Screening crystals of space group Imm2 by volume per atom

Using PBEsol in GPAW, we calculate the volume per atom of 10 crystals of space group Imm2 one at a time until one lies within 0.30 Å³ of 16.67 Å³.

Below, the candidates are listed with their known mean atomic mass.

```
candidate    mean atomic mass (u)
NbSbCS                       64.7
AlIn2SbAs2                   88.0
Ba2Ge3                       98.5
Mg2Hg3Te5                   128.8
GeSn                         95.7
ZnCdHgTe3                   126.9
MgZn2Se3                     65.3
Sc2GeTe2SeS                  75.5
BaAl2In2                     84.2
Cd3SeS2                      80.1
```

For crystals of space group Imm2, earlier results link a higher mean atomic mass to a larger volume per atom in most cases. The choice of candidates follows this rule.

For Sc2GeTe2SeS, the first candidate, the calculation gives 24.86 Å³. The value is too high. NbSbCS, with a lower mean atomic mass of 64.7 u, comes next and gives 16.58 Å³. This is the crystal the search was looking for.